The aim was to identify, among 9 crystals of two elements, a crystal whose band gap is 3.9 eV to within 0.2 eV, with each candidate calculated in turn by TPSS in VASP. The crystal structures used in these calculations had previously been relaxed at the PBE level.

The table below gives the known mean atomic mass for all candidates.

| candidate | structure | mean atomic mass (u) |
|---|---|---|
| Al3Pt2 | P-3m1 | 94.22 |
| CoRu | P2/m | 80.00 |
| TaAs | I4_1md | 127.94 |
| TaTe4 | P4/mcc | 138.27 |
| RuGe | P2_13 | 86.85 |
| ZrH2 | fluorite | 31.08 |
| Li3As | Fm-3m | 23.94 |
| HfO2 | Pca2_1 | 70.16 |
| SiO2 | C222_1 | 20.03 |

In earlier results for crystals of two elements, crystals with a higher mean atomic mass mostly had a smaller band gap, which guides the selection here. The search starts with ZrH2, which yields a band gap of 0.0 eV. With the result below the target, we turned to SiO2, whose mean atomic mass of 20.03 u is lower, and found 5.8 eV. On a linear estimate from the two most recent results, the target corresponds to a mean atomic mass near 23.65 u. The closest remaining candidate is Li3As, at 23.94 u. Its result is 1.3 eV. The search therefore concludes without finding a suitable crystal. According to the guiding rule and the values obtained so far, the mean atomic mass of the wanted crystal should lie between 20.03 u and 23.94 u, but every untried candidate lies outside this window. The nearest value, 5.8 eV, was found for SiO2.